At which biaxial strain in the (001) plane does the maximum atomic spin moment of CdFe2O4 (I4_1/amd) come to 3.61 μB, to within 0.01 μB? We answer this question with PBEsol calculations in VASP 6.6.1. Runs may be carried out at -2, -1, 0, +1 and +2 %, and at no other settings.

We begin at 0 %, which yields 3.65 μB. The value exceeds the target, but one run does not tell us which way to proceed. We therefore try -1 %, which gives 3.61 μB. The result is within the tolerance, so the target of 3.61 μB is met and no further runs are needed.